CdTe (zinc blende): strain along [110] under uniaxial stress needed for a given mean nearest-neighbour distance

Looking for the strain along [110] under uniaxial stress that gives CdTe (zinc blende) a mean nearest-neighbour distance of 2.835 Å (within 0.001 Å). Using r2SCAN in VASP. Settings are limited to -2.4, -1.2, 0, +1.2 and +2.4 %. Other values cannot be run.

Run 1, at 0 %, gives 2.840 Å.

Value too high at this point. Stretching a crystal usually moves its atoms apart, so we try −2.4 % next. The run gives 2.829 Å.

A line through the last two points hits the target near −1.1 %. Closest option is −1.2 %. Got 2.834 Å.

−1.2 % works. Value 2.834 Å, on target. Three runs in all.